Using PET-OMat-S in UPET 0.3.1, we look for the biaxial strain in the (010) plane at which the strain normal to the plane of ZrPtSi2 (Pmn2_1) equals 1.871 % to within 0.300 %. Only the settings -2.4, -1.2, +1.2 and +2.4 % can be computed, and the search is restricted to these values.

The first run, at -2.4 %, gives 2.596 %. The result so far is too high, and a crystal that is stretched in a plane usually gets thinner across it. On that basis the search continues with +1.2 %, which returns -1.098 %. Drawing a straight line through the last two results, we expect the target at about -1.7 %. The nearest setting we can use is -1.2 %, and it gives 1.195 %. Between the neighbouring settings -2.4 % and -1.2 % the result crosses the target of 1.871 %, but neither run is within the tolerance. We therefore report the closer one, -1.2 %, with 1.195 %. A straight line through the two results suggests the target lies at about -1.8 %.